We want to find, among 11 crystals of four elements, a crystal with an effective electron mass of 0.448 mₑ, allowing 0.040 mₑ either way. The effective electron mass is calculated one candidate after another with vdW-DF-cx in VASP 6.6.1. Before these calculations, the structures were relaxed with r2SCAN, a different method. For each candidate, the band gap has been calculated before, and we gather these values in the table below.

| candidate | band gap (eV) |
|---|---|
| Zn2AlAgTe4 (I-42m) | 1.0 |
| LaYAl2O6 (R32) | 4.5 |
| Ba3HfGeO7 (I4mm) | 2.5 |
| LaYAl2O6 (Imm2) | 4.1 |
| GaCd2AgSe4 (I-42m) | 0.3 |
| BaSn2PbO6 (P4/mmm) | 1.1 |
| Sc3Al2InN6 (Cm) | 1.1 |
| Sc3AlIn2N6 (C2/m) | 1.3 |
| BaCaTi2O6 (Fm-3m) | 1.8 |
| YScIn2N4 (Cm) | 1.1 |
| SrCa2P2O8 (R-3m) | 5.5 |

The search is guided by a trend seen in earlier results for crystals of four elements. In these, the ones with a larger band gap mostly have a larger effective electron mass as well. The search opens with YScIn2N4, whose effective electron mass is 0.152 mₑ. The value lies below the target, so the next candidate should have a larger band gap. We take Ba3HfGeO7, with 2.5 eV, and obtain 0.604 mₑ. If the last two results are joined by a straight line, the target falls at a band gap of about 2.0 eV. The remaining candidate closest to this is BaCaTi2O6, with 1.8 eV, and we find 0.567 mₑ. This is too high, so we turn to a crystal with a smaller band gap: Sc3AlIn2N6, whose band gap is 1.3 eV. It gives 0.480 mₑ. The result meets the condition, so this is the crystal sought, found after four runs.